The question is at which share of P replaced by As the mean nearest-neighbour distance of B2SbP (P3m1) reaches 2.061 Å, within 0.005 Å. Calculations with PBE in VASP answer it. Runs are available only at 0, 33.3, 66.7 and 100 %.

A first run is made at 100 %. The result is 2.139 Å. Too high a result at the end of the range leaves only one direction open. The first run gave such a result. The next run therefore uses 66.7 %. It yields 2.084 Å. The target is not yet reached, though the step went the right way. The next run at 33.3 % gives 2.064 Å. The result is close enough to the target. The search took three runs.